At what pressure does the lattice parameter c of H4CN2O (P-42_1m) come to 4.5656 Å, within 0.0050 Å? To answer this, we carried out HSE06+D3 calculations with VASP 6.6.1. The setting can take only the values 0, 2, 4 and 6 GPa, and no other values were available for the calculations.

The search begins at 4 GPa, with a result of 4.5890 Å. Our value is too high. We know that pressure usually shortens the lattice parameters, so the next setting to try is 6 GPa, and it yields 4.5621 Å. This value is close enough to the target of 4.5656 Å, and no further runs are needed.